We search 10 crystals that contain rhodium for a density of states near the Fermi level of 0.674 states/eV per atom, within 0.050 states/eV per atom. The calculations use optB88-vdW in SIESTA 5.4.2. One candidate is done at a time. Structures: relaxed first with PBEsol, a separate method. Known beforehand: the mean atomic mass of every candidate.

| candidate | mean atomic mass (u) |
|---|---|
| CoRh2 (fluorite) | 88.25 |
| NiPd2Rh (Pmm2) | 93.61 |
| NdRh2Si2 (I4/mmm) | 81.25 |
| Co2RhIr (Cm) | 103.25 |
| Al2NiRh (P4/mmm) | 53.89 |
| Al4CoNiRh2 (I4mm) | 53.92 |
| Fe4Co3Rh (P4/mmm) | 62.89 |
| RhRu5 (P-6m2) | 101.38 |
| Co3Ni2Rh (Amm2) | 66.18 |
| Ti4NiRh5 (P4/mmm) | 76.47 |

The choice rests on earlier results for crystals that contain rhodium. In these, the mean atomic mass and the density of states near the Fermi level mostly rise together.

Co2RhIr is calculated first. It gives 1.460 states/eV per atom. The last result is too high. So a crystal with a lower mean atomic mass is next: Ti4NiRh5, with 76.47 u. It gives 0.943 states/eV per atom. The last two results define a straight line. It meets the target near a mean atomic mass of 62.54 u. Closest left: Fe4Co3Rh, at 62.89 u, giving 0.849 states/eV per atom. Too high. Next comes a crystal with a lower mean atomic mass, Al4CoNiRh2 (53.92 u). Result: 0.442 states/eV per atom. Summary of the search. Expected range of the mean atomic mass: 53.92 u to 62.89 u. Untried candidates in that range: none. Closest result: Fe4Co3Rh, with 0.849 states/eV per atom. The search ends without finding the wanted crystal.